Question: which of 8 crystals that contain potassium has a minimum direct gap of 9.9 eV, within 0.1 eV? The minimum direct gap is calculated for one candidate at a time, with PBE0 in the unnamed code. The crystal structures were relaxed beforehand with PBE.

Listed below is the mean atomic mass of every candidate, known in advance.

| candidate | structure | mean atomic mass (u) |
|---|---|---|
| KYF4 | R-3m | 34 |
| K3Na2Br5 | I4/mmm | 56 |
| KLaTi2O6 | P4/mmm | 37 |
| KLaZr2O6 | P4/mmm | 46 |
| KCl | rock salt | 37 |
| K2BaSi4 | Ima2 | 47 |
| K2In2IBr2Cl | P4mm | 79 |
| KLaSn2O6 | P4/mmm | 51 |

Earlier results for crystals that contain potassium show that those with a higher mean atomic mass mostly have a smaller minimum direct gap. This guides the choice.

Beginning with KCl gives 7.1 eV.

To bring the value up, KYF4 is chosen (mean atomic mass 34 u, lower). Result: 10.0 eV.

Match found. The search ends with this crystal.